The aim is to find the pressure at which the minimum direct gap of ZnCd2S3 (Imm2) reaches 1.20 eV, to within 0.01 eV. The minimum direct gap is calculated with LDA in GPAW. Each structure had first been relaxed with PBE. Calculations are available only at the following settings: 0, 1.5, 3 and 6 GPa.

A first calculation at 0 GPa gives 0.98 eV.

The search proceeds to 1.5 GPa and obtains 1.05 eV. This follows from the first run, made at the edge of the range, having returned too low a value, which left only one side to explore.

A straight line through the last two runs reaches the target at about 4.7 GPa. The nearest available setting is 6 GPa, which gives 1.20 eV.

This is within the tolerance, and the search ends after three runs.